Matching a wanted electron affinity within a set of films with (11-20) faces

The aim is to find, among 13 films with (11-20) faces, a crystal whose electron affinity is 4.6 eV to within 0.1 eV. Candidates are calculated one after another using HSE03 in VASP. The structures used here are those obtained from an earlier relaxation with PBE. Earlier calculations provide the band gap for every candidate, as given in the following table.

```
candidate          crystal structure                    film  band gap (eV)
In2PN(11-20)                    P3m1                   7.8 Å           1.04
Al2In2SbP3(11-20)                  –  8 Å, Sb at the surface           1.80
CdHgSeS(11-20)                     –   9 Å, S at the surface           1.74
AlBN2(11-20)                     R3m                   7.2 Å           2.76
Al5As2P3(11-20)                  R3m                   7.9 Å           1.79
ScCuTe2(11-20)                  P3m1                   8.5 Å           1.62
Cd2TeS(11-20)                      –  8 Å, Te at the surface           2.48
Pb2SeS(11-20)                   R-3m                   4.3 Å           2.13
AlN(11-20)                  wurtzite                   4.7 Å           2.95
TiSiC2(11-20)                    R3m                   9.6 Å           1.32
LaAuO2(11-20)                   R-3m                   7.8 Å           3.38
SnPbSe2(11-20)                  R-3m                   4.3 Å           1.66
In2AsP(11-20)                   P3m1                   8.6 Å           1.69
```

The selection is guided by a trend seen in earlier results for films with (11-20) faces: those with a larger band gap tend to have a smaller electron affinity.

The first candidate is Al5As2P3(11-20), with an electron affinity of 4.1 eV. The last value being too low, TiSiC2(11-20) follows, with a smaller band gap of 1.32 eV. It returns 3.2 eV. TiSiC2(11-20) does not follow the expected trend: its result lies further from the target. This shows that band gap is not all that counts. The search continues. Since the value falls short of the target, the next candidate has a smaller band gap. This is In2PN(11-20) (1.04 eV), which yields 4.5 eV. This candidate satisfies the target within the tolerance, which completes the search after three runs.